This search goes through 9 crystals that contain boron to find a density of 4.93 g/cm³ within 0.10 g/cm³. The calculations use r2SCAN+D4 in VASP, one candidate at a time. The mean atomic mass is available for all candidates and appears in the following table.

```
candidate  structure  mean atomic mass (u)
B6As            R-3m                 19.97
InB2PN2         P3m1                 32.57
B6P             R-3m                 13.69
GaBN2          P-4m2                 27.14
BPO4             I-4                 17.63
MgB2H8        P4_2nm                  4.91
AlB3N4         P-6m2                 14.43
GaBP2          P-4m2                 35.62
InB3Sb4        P-43m                 79.29
```

For crystals that contain boron, earlier results link the mean atomic mass to the density. Those with a higher mean atomic mass mostly have a higher density. The search makes use of this trend.

The first calculation, for B6P, gives 2.63 g/cm³.

Since the value is too low, GaBP2 is taken next for its higher mean atomic mass of 35.62 u. The result is 3.82 g/cm³.

This result is too low, so the next candidate should have a higher mean atomic mass. It is InB3Sb4, with a mean atomic mass of 79.29 u, and gives 6.00 g/cm³.

By the search rule and the results so far, the wanted crystal should have a mean atomic mass from 35.62 u to 79.29 u. Among the untried candidates, none has a mean atomic mass in this range. The search therefore ends here. The closest result is 6.00 g/cm³, obtained for InB3Sb4.